**Finding the pressure at which CdHgTeS (P4/mmm) reaches a chosen lattice parameter c**

For CdHgTeS (P4/mmm), we look for the pressure at which the lattice parameter c comes to 5.7999 Å, allowing a deviation of 0.0080 Å. Each run uses r2SCAN in the unnamed code. Calculations are available only at the following settings: 0, 1.5, 3 and 4.5 GPa.

At 0 GPa, the first result is 5.9546 Å. The value so far is too high. Because pressure usually shortens the lattice parameters, the next setting should lie on the side this indicates, so we try 1.5 GPa. It gives 5.8928 Å. The last step helped but did not go far enough. At 3 GPa the result is 5.8402 Å. Drawing a straight line through the last two points gives an estimate of about 4.1 GPa. We run the nearest setting, 4.5 GPa, and get 5.7947 Å. With this result inside the tolerance, the search ends after four runs.